I wanted one of 9 crystals that contain germanium with a lattice thermal conductivity at 300 K of 35.44 W/(m K), within 2.00 W/(m K). The candidates were calculated one by one with PET-OMAD-S+D3(BJ) in UPET 0.3.1.

These are the candidates, along with their mean atomic mass, which is already known:

| candidate | structure | mean atomic mass (u) |
|---|---|---|
| Zn2SiGeP4 | I-4 | 44.4 |
| MgGeP2 | I-42d | 39.7 |
| GeSiC2 | R3m | 31.2 |
| TiGeO4 | I-4m2 | 30.7 |
| MgGeN2 | I-42d | 31.2 |
| Zn2SiGeSb4 | I-4 | 89.8 |
| MgGeAs2 | I-42d | 61.7 |
| GeO2 | rutile | 34.9 |
| Zn2SiGeAs4 | I-4 | 66.4 |

Looking at earlier results for crystals that contain germanium, those with a higher mean atomic mass tend to have a lower lattice thermal conductivity at 300 K. I used that to pick candidates.

First up: MgGeAs2, with a lattice thermal conductivity at 300 K of 5.67 W/(m K).

Too low means going to a lower mean atomic mass. For Zn2SiGeP4 (mean atomic mass 44.4 u) the result is 35.29 W/(m K).

This one meets the target of 35.44 W/(m K), so the search ends here after two runs.